We're looking through 11 crystals that contain tin for a formation energy of −0.479 eV/atom, with a tolerance of 0.050 eV/atom. The formation energy of each candidate is calculated with rev-vdW-DF2 in VASP as we go. For every candidate, we already know the mean atomic mass, listed here:

| candidate | structure | mean atomic mass (u) |
|---|---|---|
| TaSn2SbO6 | Pmm2 | 63.6 |
| GeSnTeSe | P-6m2 | 99.5 |
| AlSnTe3 | P-31m | 105.7 |
| Hg2SnTeSe2 | P3m1 | 134.2 |
| GeSnBi2Sb2Te8 | C2/m | 133.8 |
| CuGe2SnTe5 | P3m1 | 107.3 |
| PbSnS3 | R3m | 84.4 |
| ZrSn3S8 | Pm | 58.7 |
| NbSnS4 | C2/m | 56.6 |
| Ge3Sn5O8 | P4mm | 58.7 |
| Sn2SO | P-4m2 | 71.4 |

Going by earlier results for crystals that contain tin, those whose mean atomic mass is higher mostly have a formation energy that is higher. That steers the next pick.

The search opens with Ge3Sn5O8, with a formation energy of −1.355 eV/atom. Below the target. Next is AlSnTe3, whose mean atomic mass is higher at 105.7 u, giving −0.218 eV/atom. A straight line through the last two results puts the target at a mean atomic mass of about 94.9 u. Of the candidates left, GeSnTeSe is nearest, at 99.5 u, and gives −0.145 eV/atom. Here the rule of thumb fails, since GeSnTeSe ends up further from the target, so something besides the mean atomic mass plays a part. To bring the value down, a crystal with a lower mean atomic mass is taken: PbSnS3, at 84.4 u. Its result is −0.473 eV/atom. Here we have it: this crystal is the one we wanted.